**Finding the share of W replaced by Te that gives CrW3O12 (Pmm2) the lattice parameter c we want**

Our goal here is a lattice parameter c of 3.842 Å for CrW3O12 (Pmm2), within 0.010 Å. We vary the share of W replaced by Te and calculate each setting with PET-MAD-S 1.6 in UPET. Here the calculations cover 0, 33.3, 66.7 and 100 % and no other settings.

Our first try is at 100 %, and it comes out at 3.817 Å. Starting at an end of the range, we get a value that is too low. That leaves one direction to search in. 33.3 % comes next and gives 3.882 Å.

A straight line through the last two runs hits the target at about 74 %. The nearest setting we can use is 66.7 %, and it gives 3.845 Å. We now hit 3.842 Å within the tolerance, which finishes the search after three runs.

Here are all the runs we just went through, in the order we made them.

```json
[
  {"share replaced (%)": 100, "c (Å)": 3.817},
  {"share replaced (%)": 33.3, "c (Å)": 3.882},
  {"share replaced (%)": 66.7, "c (Å)": 3.845}
]
```